At which share of Cd replaced by Hg does the Debye temperature of CdTe (zinc blende) come to 139 K within 3 K? This was determined from a series of Stillinger-Weber calculations performed with LAMMPS 22 Jul 2025. Runs are available at 0, 25, 50, 75 and 100 % and at no other settings.

At 75 %, the calculated value is 149 K. Since the first value is above the target and its dependence on the setting is not yet known, a second run at 50 % was made. The result is 161 K. From the last two runs, a linear estimate puts the target at approximately 96 %. At 100 %, the closest available setting, the value is 138 K. This lies within the tolerance, and the search ends here.

The table below lists all the calculations described above in the order in which they were carried out.

| share replaced (%) | elastic Debye temperature (K) |
|---|---|
| 75 | 149 |
| 50 | 161 |
| 100 | 138 |